The search looked for a longitudinal speed of sound of 3.406 km/s, within 0.200 km/s, among 14 crystals of space group P4/mmm. Each candidate was calculated in turn in MACE 0.3.16 at the MACE-MPA-0 level. Values of mean nearest-neighbour distance from earlier calculations were available for all candidates and are given below.

| candidate | mean nearest-neighbour distance (Å) |
|---|---|
| LaYAl2O6 | 2.0360 |
| Cs2GaAuI6 | 3.1481 |
| Al2Fe6C | 2.1590 |
| ZrNbCN | 2.2618 |
| Nb3SnPb2O9 | 2.2072 |
| MgSnTe2 | 3.1028 |
| BaAl2PbO6 | 2.0859 |
| K6BiAs | 3.6127 |
| ZnCdCu2O4 | 2.2127 |
| ScGaN2 | 2.2106 |
| InPbS2 | 2.9288 |
| NbAl5Rh4 | 2.6117 |
| Cs2AuPI6 | 3.0873 |
| NbCo2Ru | 2.6429 |

Among crystals of space group P4/mmm, a larger mean nearest-neighbour distance had mostly gone with a lower longitudinal speed of sound in earlier results. The choice was guided by this. The search began with ZrNbCN, which gave 8.052 km/s. The value lay above the target, so K6BiAs, with a larger mean nearest-neighbour distance (3.6127 Å), followed. It gave 2.671 km/s. The result was too low, so a crystal with a smaller mean nearest-neighbour distance was taken next: Cs2GaAuI6, whose mean nearest-neighbour distance is 3.1481 Å. It gave 2.322 km/s. The result for Cs2GaAuI6 moved away from the target, against the rule of thumb, so the mean nearest-neighbour distance was not all that counted. To raise the value, InPbS2 was calculated next, its mean nearest-neighbour distance being 2.9288 Å and thus smaller. The result was 3.586 km/s. With this result the crystal sought was found, and no further candidates were calculated.